We need the share of In replaced by Ga that brings the formation energy of In5Sb2As3 (Cm) to −0.181 eV/atom, within 0.002 eV/atom. Runs are made with MACE-MPA-0 in MACE. Runs are possible at 0, 20, 60, 80 and 100 % only.

The first run is at 100 %. It gives −0.252 eV/atom. Too low on the first run, which used an end setting. The remaining settings all lie on one side. Next: 60 %. Result: −0.222 eV/atom.

A linear estimate puts the target near 5 %. The run at 0 %, the nearest available, gives −0.182 eV/atom. That meets the target. 0 % gives −0.182 eV/atom. The search took three runs.